The question was which number of layers gave GaInS2 (P6_3mc) a minimum direct gap of 1.47 eV, within 0.07 eV. It was answered with calculations using r2SCAN+D3(BJ) in VASP 6.6.1. The set of settings at which runs could be made was restricted to 1, 2, 3 and 4 layers.

The search began at 4 layers, which gave 1.12 eV. The first run sat at one end of the range of settings and fell short of the target. With settings left on one side only, 2 layers was chosen next. It gave 1.91 eV. Since the target fell between the values at 2 layers and 4 layers, 3 layers was chosen next. It gave 1.51 eV. The tolerance was met at this point, and the search ended.